From 15 crystals that contain molybdenum, a crystal is to be identified whose transverse speed of sound is 2.900 km/s, within 0.080 km/s. The transverse speed of sound is obtained one candidate at a time from PET-OMAD-S calculations in UPET 0.3.1.

The values of volume per atom from earlier calculations are collected in the following table.

| candidate | structure | volume per atom (Å³) |
|---|---|---|
| ZrMoSi2Ge2 | Amm2 | 15.41 |
| TaMoN | P4/nmm | 12.12 |
| NiRu2Mo | P-6m2 | 13.21 |
| AlRh2Mo | P4/mmm | 13.69 |
| WMo2Si6 | C222 | 13.25 |
| V2Mo | cubic Laves | 13.78 |
| HfMoSi4 | Cmme | 14.55 |
| MoSn2 | P6_222 | 19.08 |
| WMoSi4 | Pmmn | 13.33 |
| NbMoB4 | Immm | 8.85 |
| NbMo | P2_1/m | 16.32 |
| MgMoN2 | P3m1 | 9.83 |
| TiVMoC2 | R3m | 10.89 |
| WMoSi2Ge2 | Cmmm | 14.10 |
| ReMo2 | Fmmm | 15.09 |

Among crystals that contain molybdenum, the transverse speed of sound has in earlier results mostly fallen as the volume per atom rises, and the search is guided accordingly.

1. The search begins with NiRu2Mo. Its transverse speed of sound is calculated to be 3.083 km/s.
2. The result lies above the target. The next choice is therefore V2Mo, whose volume per atom of 13.78 Å³ is larger. Its result is 2.908 km/s.

This lies within the tolerance, and the crystal is accordingly the one sought.